### Target density for Na6AsPO8 (P23): search over pressure

Calculations with PBEsol in VASP 6.6.1 are used to determine the pressure at which the density of Na6AsPO8 (P23) equals 2.875 g/cm³, within 0.020 g/cm³. Calculations are available only at the following settings: 0, 2.5, 5 and 7.5 GPa.

The first run, at 2.5 GPa, gives 2.992 g/cm³. It is known that pressure raises the density. As the value was too high, the search moved to 0 GPa, and the result was 2.863 g/cm³. This lies within the tolerance of the target value, and the search ends here. Interpolation between the runs gives about 0.23 GPa as the setting for exactly 2.875 g/cm³.